The question addressed here is the biaxial strain in the (0001) plane needed for the mean nearest-neighbour distance of Al4GaInN6 (P3m1) to reach 1.9182 Å within 0.0006 Å. It is answered by PBEsol calculations run in VASP. Calculations are available only at -0.75, 0, +0.75 and +1.5 %.

At 0 %, the starting point, the value is 1.9143 Å.

It is known that stretching a crystal usually moves its atoms apart. Given a result that is too low, the search continued with +1.5 %, which gave 1.9214 Å.

A straight line through the previous two results crosses the target at about +0.82 %. Taking the nearest available setting, +0.75 %, yields 1.9182 Å.

With this result inside the tolerance, the search is complete.

Every run mentioned above appears in the following table, ordered as the runs were carried out.

| strain (%) | mean nearest-neighbour distance (Å) |
|---|---|
| 0 | 1.9143 |
| 1.5 | 1.9214 |
| 0.75 | 1.9182 |